## Searching crystals that contain lutetium for one with the wanted minimum direct gap

Here is the search for a minimum direct gap of 1.15 eV, within 0.10 eV, among 12 crystals that contain lutetium. The minimum direct gap was calculated for one candidate at a time, with PBEsol in VASP.

The table below gives the formation energy for each candidate, taken from earlier calculations.

| candidate | structure | formation energy (eV/atom) |
|---|---|---|
| LaLuMgO4 | I4mm | −3.2207 |
| BaNa3LuSe4 | P-43m | −1.1687 |
| Lu2CdSiO6 | R-3 | −2.7963 |
| LuVS4 | I4_1/amd | −1.1679 |
| LaLuMgSe4 | I4mm | −1.3977 |
| LaLu5Al2O12 | Cm | −3.4706 |
| LuYH6O6 | P-6 | −2.0291 |
| LaLuAl2O6 | P2_1/c | −3.1596 |
| LaLuO3 | Pnma | −3.5804 |
| LaLuSe3 | C2/m | −1.7846 |
| LuYZr2O7 | Imma | −3.5865 |
| Lu2AsPO8 | I-4m2 | −2.8413 |

Within crystals that contain lutetium, earlier results point to a smaller minimum direct gap for those with a higher formation energy in most cases, so I used that as a guide.

I started with Lu2AsPO8, which came out at 4.19 eV. Too high, so I moved to a crystal with a higher formation energy, namely BaNa3LuSe4 (−1.1687 eV/atom), which gave 2.45 eV. With the result too high, I turned to LuVS4, which has a higher formation energy (−1.1679 eV/atom), and obtained 0.65 eV. I've come to the end of the search without finding a match. Going by the results so far and the rule we've been searching by, the crystal we want should have a formation energy between −1.1687 eV/atom and −1.1679 eV/atom, but none of the candidates I haven't yet tried falls in that range. Over three runs in all, the nearest I got was LuVS4, at 0.65 eV.